Which of 14 crystals of space group C2/m has a band gap of 4.78 eV, to within 0.20 eV? To answer this, the band gap is calculated for one candidate at a time, with HSE06 in VASP 6.6.1. The calculations use structures that had previously been relaxed with PBEsol.

For each candidate we already know the mean atomic mass, as listed below.

| candidate | mean atomic mass (u) |
|---|---|
| GeSnTe2 | 111.63 |
| Ti4Pb2O9F2 | 46.34 |
| Y2InCu3O6 | 48.27 |
| BaSi2 | 64.50 |
| La2YCu3O6 | 54.45 |
| Y6TaNbO14 | 46.88 |
| YSc4InN6 | 38.97 |
| NaCo2AgO4 | 39.09 |
| TiRuBi2O6 | 66.29 |
| Sc4GaInN6 | 37.37 |
| Li5NbO5 | 18.87 |
| TaCd2N3 | 74.63 |
| ScInCu2O4 | 43.86 |
| LiCrO2 | 22.73 |

Earlier results for crystals of space group C2/m show that those with a higher mean atomic mass mostly have a smaller band gap. This guides the choice of the next candidate.

The first candidate is TaCd2N3, whose band gap comes out as 2.19 eV.

The result is below the target. We therefore move to a lower mean atomic mass and take YSc4InN6 (38.97 u), which gives 1.86 eV.

Contrary to the rule of thumb, YSc4InN6 takes us further from the target. Clearly mean atomic mass is not the only factor, and we continue. Since the value falls short of the target, the next candidate should have a lower mean atomic mass. This is Li5NbO5, at 18.87 u, which yields 4.65 eV.

This crystal meets the requirement, and the search is complete.